This section determines the pressure required for YCd4SbO4 (P4/mmm) to reach a maximum zone-centre phonon frequency without LO shift of 459.1 cm⁻¹ within 0.9 cm⁻¹. All runs were performed in the unnamed plane-wave code at the PBE level. No settings other than 0, 2.5, 5 and 7.5 GPa are accessible in the calculations.

Starting at 0 GPa gave 450.6 cm⁻¹. A value that was too low was obtained with the first run, which used an extreme setting. Settings on one side only are left to be tried. 2.5 GPa was run next and yielded 453.7 cm⁻¹. From a straight line through the last two points, the target is expected at approximately 6.9 GPa, so the nearest available setting, 7.5 GPa, was used next, giving 461.9 cm⁻¹. Joining the last two results by a straight line puts the target at roughly 5.8 GPa. At 5 GPa, the nearest available setting, the result was 457.4 cm⁻¹. No setting meets the target. The target of 459.1 cm⁻¹ lies between the results for the neighbouring settings 5 GPa and 7.5 GPa, but neither is within the tolerance. The closest result, 457.4 cm⁻¹, was obtained with 5 GPa. Linear interpolation between the two results reaches the target at about 5.9 GPa.

The runs are summarised below in chronological order.

| pressure (GPa) | max. phonon at Γ, no LO shift (cm⁻¹) |
|---|---|
| 0 | 450.6 |
| 2.5 | 453.7 |
| 7.5 | 461.9 |
| 5 | 457.4 |